Which of the 15 crystals that contain magnesium has an electronic permittivity within 0.200 of 6.042? I calculated the candidates in turn with r2SCAN+D3(BJ), using the unnamed code.

The table below gives the band gap of the candidates, taken from earlier calculations.

```
candidate          band gap (eV)
SrMgTi2O6 (Fm-3m)            2.4
MgGeP2 (I-42d)               1.7
MgHfO3 (R-3)                 5.6
Mg3As2 (Pn-3m)               1.3
La2MgSiO6 (R-3)              4.4
CaMgSn2O6 (R3)               3.5
MgZnCd2Te4 (I-4)             1.8
Mg2AlAgS4 (I-42m)            3.0
Mg2ZnCdTe4 (Pm)              2.1
MgSb2O6 (C2/m)               2.1
MgCu2SiS4 (I-42m)            2.2
Mg4CdSe4S (Imm2)             2.8
La2MgTiO6 (R-3)              3.7
CaMgAlAgS4 (I-4)             2.7
La2MgGeO6 (R-3)              4.9
```

Among crystals that contain magnesium, a larger band gap has generally gone together with a lower electronic permittivity in earlier results. The selection here is guided accordingly.

Starting with CaMgSn2O6, the result is 3.608. The value is too low. Moving to a smaller band gap, the next candidate was Mg3As2, with 1.3 eV, and it gave 7.840. Draw a straight line through the last two points. It reaches the target at a band gap of roughly 2.2 eV. MgCu2SiS4, at 2.2 eV, is the closest match left. It gives 6.081. The result agrees with 6.042, which identifies this crystal as the one sought.